**Screening crystals that contain carbon for a target Young's modulus**

Among 9 crystals that contain carbon, one with a Young's modulus of 144 GPa (within 7 GPa) is sought. Candidates are calculated one after the other with PET-OMat-S in UPET. Earlier calculations provide formation energy for all candidates, as summarised below.

\begin{tabular}{lrr}
\hline
candidate & structure & formation energy (eV/atom) \\
\hline
NbC & zinc blende & 0.03 \\
Mg2Co3Ni3C2 & P-4m2 & -0.12 \\
TaWSi2C4 & P3m1 & 0.12 \\
TaNb3C2N2 & Cm & -0.71 \\
Ti4AlInC2 & P-6m2 & -0.72 \\
Si12SnC3 & P3m1 & 0.28 \\
TiNbCN & I4\_1md & -1.07 \\
Ti2Ta2CN & Cmm2 & -0.88 \\
Gd3SbC & Pm-3m & -0.65 \\
\hline
\end{tabular}

The choice was guided by a trend seen in earlier results for crystals that contain carbon: a higher formation energy mostly comes with a lower Young's modulus.

Ti2Ta2CN was calculated first and gives 305 GPa. The value is too high. A candidate with a higher formation energy, NbC at 0.03 eV/atom, was calculated next and yields 144 GPa. With the target of 144 GPa matched within tolerance, the search ends at this crystal after two runs.